### Tuning the in-plane stress of GeSiC2 (P-4m2) by biaxial strain in the (100) plane

Calculations with PBE in VASP were used to determine the biaxial strain in the (100) plane for which GeSiC2 (P-4m2) reaches an in-plane stress of -10.7 GPa, within 1.0 GPa. Calculations are available only at -2, -1, +1 and +2 %, so the answer is limited to these settings.

A first calculation at -1 % yields -5.0 GPa. The value so far is too high, and since more stretching needs more tensile stress, the next run moved to -2 %, which gave -10.3 GPa. The result falls within the tolerance, so no further runs are needed. In total the search took two runs.